# Tuning the density of TiO2 (Pbca) by biaxial strain in the (001) plane

At which biaxial strain in the (001) plane does TiO2 (Pbca) reach a density of 4.32 g/cm³, within 0.01 g/cm³? We determine this by rigid-ion Morse calculations with LAMMPS. Keep in mind that calculations are possible at -4.5, -3, -1.5 and 0 % and at no other settings.

The first run, at 0 %, gives 4.09 g/cm³. Known from physics: stretching a crystal usually lowers its density. With the current value too low, the search moves to -1.5 % and obtains 4.17 g/cm³.

From a linear estimate through the two most recent runs, the target should lie at about -4.3 %. The next run is at -4.5 %, the nearest available setting, and gives 4.32 g/cm³. Since this value is within the tolerance, we stop here, after three runs.